A target minimum direct gap among crystals of space group C2

Which of these 8 crystals of space group C2 has a minimum direct gap of 3.5 eV, give or take 0.1 eV? We go through them one by one, computing the minimum direct gap with WC in Quantum ESPRESSO 7.5. All crystal structures had been relaxed with PBEsol before these calculations were run. Each candidate's mean atomic mass is already available, as listed here:

```
candidate,mean atomic mass (u)
SnSiO4,35
SiGeO4,27
B3SbO6,25
MgZn2O3,34
B3BiO6,34
V2AuSbO7,48
B3AsO6,20
Si2SnO6,30
```

What guides the choice is a trend in earlier results for crystals of space group C2: where the mean atomic mass is higher, the minimum direct gap is mostly smaller.

We start with V2AuSbO7, and its minimum direct gap comes out as 1.9 eV.

The value is too low. The next choice is therefore SnSiO4, which has a lower mean atomic mass of 35 u, and its result is 3.0 eV.

Drawing a straight line through the last two points, the target should sit near a mean atomic mass of 29 u. The closest remaining candidate is Si2SnO6, at 30 u, which gives 3.5 eV.

With that result, close to 3.5 eV, this crystal is the one the search was looking for.